I searched for the biaxial strain in the (0001) plane that gives Sc4GeTe7 (P-3m1) a strain normal to the plane of 0.56 %, accepting a deviation of 0.10 %. All runs used rev-vdW-DF2 with Quantum ESPRESSO. Calculations can only be run at the following settings: -1.6, -0.8, +0.8 and +1.6 %.

At +1.6 %, the calculation gives -1.00 %. Because a crystal that is stretched in a plane usually gets thinner across it, and the current value is too low, the appropriate next step is -0.8 %. The run there gives 0.52 %. The result is within the tolerance, which ends the search after two runs.